### Search among crystals that contain tantalum for a crystal with a given formation energy

The question is which of 11 crystals that contain tantalum has a formation energy of −2.5415 eV/atom, within 0.1000 eV/atom. I calculate the formation energy for one candidate at a time with PBEsol in GPAW 26.7.0.

Earlier calculations give the following volume per atom for the candidates.

| candidate | structure | volume per atom (Å³) |
|---|---|---|
| TaNb2Al7Co2 | Cm | 14.786 |
| TaB | Cmcm | 11.126 |
| TaNbAl6 | P-6m2 | 15.788 |
| TaAgW3 | Cm | 16.184 |
| TaW6Mo | P2/m | 15.844 |
| Ta6ZnBeGa2 | Amm2 | 15.667 |
| Ta2NbC3 | P-62m | 11.899 |
| YTaGe2O8 | I-4 | 10.555 |
| LaYTaNbO8 | C2 | 12.773 |
| TaIrSi2 | Pmc2_1 | 14.437 |
| TaFe3 | Fm-3m | 12.429 |

Among crystals that contain tantalum, a larger volume per atom has mostly gone with a higher formation energy in earlier results. I let this guide my choice. My first calculation is for TaW6Mo. It gives −0.0437 eV/atom. Since the result exceeds the target, I choose Ta2NbC3, with a smaller volume per atom of 11.899 Å³. It yields −0.1570 eV/atom. With the result above the target, I go to a smaller volume per atom and calculate YTaGe2O8 (10.555 Å³). It gives −2.4783 eV/atom. That matches the target of −2.5415 eV/atom within the tolerance, and I stop after three runs.